Matching a wanted ionisation energy within films with (100) faces that contain phosphorus

This part records a search among 12 films with (100) faces that contain phosphorus for an ionisation energy of 5.083 eV, within 0.070 eV. Each candidate was calculated on its own with PBEsol in Quantum ESPRESSO 7.5. Earlier calculations give the band gap for all candidates. I list them below.

| candidate | crystal structure | film | band gap (eV) |
|---|---|---|---|
| NaLaCd4P4(100) | P2/m | 14.0 Å | 0.905 |
| Al2BP3(100) | I-4m2 | 3.6 Å | 1.313 |
| Ga2InSbP2(100) | I-4m2 | 8.2 Å | 0.625 |
| Ga2InP3(100) | I-4m2 | 3.9 Å | 1.546 |
| Al2Ga2P2NCl3(100) | – | 10 Å, N at the surface | 2.106 |
| In3As2P(100) | Imm2 | 6.4 Å | 0.417 |
| Al2Ga2InP5(100) | I-4m2 | 5.9 Å | 0.155 |
| GaIn2P3(100) | I-4m2 | 6.1 Å | 0.351 |
| AlIn4SbP4(100) | I-4 | 9.3 Å | 0.878 |
| Ga3As2P(100) | Pmn2_1 | 7.9 Å | 0.994 |
| Al2InAsP2(100) | Imm2 | 8.0 Å | 1.234 |
| Ta3P3S2O13(100) | – | 10 Å, S at the surface | 1.445 |

The choice of candidates follows earlier results for films with (100) faces that contain phosphorus: there, those whose band gap is larger mostly have an ionisation energy that is higher as well.

The search began with AlIn4SbP4(100), which gave an ionisation energy of 4.563 eV.

The result was below the target, so the next run was Al2BP3(100), with its larger band gap of 1.313 eV. It gave 5.294 eV.

The last two results place the target at a band gap of about 1.187 eV on a straight line. Nearest among the remaining crystals is Al2InAsP2(100) (1.234 eV), which gave 5.440 eV.

The result for Al2InAsP2(100) moved away from the target, against the rule of thumb, so the band gap is not all that counts here. I carried on with the search regardless. Since the result was too high, the next candidate needed a smaller band gap. I chose NaLaCd4P4(100), with 0.905 eV, and got 4.326 eV.

From a linear estimate through the last two results, the target lies near a band gap of 1.129 eV. The closest remaining candidate is Ga3As2P(100), at 0.994 eV. It gave 5.094 eV.

Since this result is within the tolerance, I stopped here. This is the crystal the search was for.